We have 13 gallium-doped crystals. We want one with a substitution energy of 1.406 eV, give or take 0.050 eV. Each candidate is calculated in turn with LDA in GPAW 26.7.0.

Previous calculations already give one property for each candidate. That property is the distance to the site's neighbours. The table shows it.

```
candidate  crystal structure                                                               defect  mean distance to neighbours (Å)
SrLi2GeS4              I-42m  Ga-doped, +0.8% biaxial strain in the (001) plane, cell of 32 atoms                            2.265
BaAl4                 I4/mmm  Ga-doped, +1.5% biaxial strain in the (001) plane, cell of 25 atoms                            2.652
SiGe                      Cm                                           Ga-doped, cell of 36 atoms                            2.390
SiGe9                    R3m                                           Ga-doped, cell of 30 atoms                            2.414
Si4Ge5Sn                 I-4                                           Ga-doped, cell of 30 atoms                            2.422
InMo3Se3              P6_3/m                                           Ga-doped, cell of 28 atoms                            3.300
Si7Ge3                   R3m                                           Ga-doped, cell of 30 atoms                            2.407
Ge                      Ia-3                                           Ga-doped, cell of 32 atoms                            2.456
Si3Ge3Sn2               P3m1                                           Ga-doped, cell of 32 atoms                            2.438
SiC                     R-3m                                           Ga-doped, cell of 28 atoms                            2.029
Ge6SnPb                 P3m1                                           Ga-doped, cell of 32 atoms                            2.497
Si7Ge                    R3m   Ga-doped, +1% biaxial strain in the (0001) plane, cell of 32 atoms                            2.392
Y2Ti2SiGe               P4mm                                           Ga-doped, cell of 24 atoms                            2.846
```

Earlier results for gallium-doped crystals show a trend. Those with a larger distance to the site's neighbours mostly have a lower substitution energy. We use this to guide the choice. We calculate Ga-doped Si7Ge3 first. Its substitution energy is 0.324 eV. The result is too low. Ga-doped SiC has a smaller distance to the site's neighbours, namely 2.029 Å. It comes out at 1.437 eV. That crystal meets the target of 1.406 eV. The search ends after two runs.